This study identifies, by calculation, the biaxial strain in the (001) plane required for the mean nearest-neighbour distance of BiVO4 (I4_1/amd) to equal 1.8466 Å within 0.0020 Å. All runs use MACE-MPA-0 as implemented in MACE 0.3.16. The settings considered here are limited to -2.4, -1.2, 0, +1.2 and +2.4 %.

A first run is performed at 0 % and gives 1.8560 Å.

The present value is too high. Because stretching a crystal usually moves its atoms apart, the appropriate next setting is −2.4 %, and this yields 1.8393 Å.

A straight line through the last two runs reaches the target at approximately −1.4 %. The nearest available setting, −1.2 %, gives 1.8476 Å.

The result agrees with 1.8466 Å to within the tolerance, so the search ends here, after three runs in total.